The question here is which strain along [100] under uniaxial stress brings the uniaxial stress of InCd3 (Immm) to −0.749 GPa within 0.100 GPa. It is answered with PBE+D3(BJ) calculations in CP2K 2026.2. At settings other than -1.6, -0.8, +0.8 and +1.6 %, no runs could be done.

The search begins at −1.6 %, and the result there is −1.613 GPa. Up to this point the value was too low. It is known that more stretching needs more tensile stress, so the search moved to −0.8 % and obtained −0.736 GPa. The difference from the target is within the tolerance, and the search was complete after two runs. If the runs are interpolated, the setting for exactly −0.749 GPa is about −0.812 %.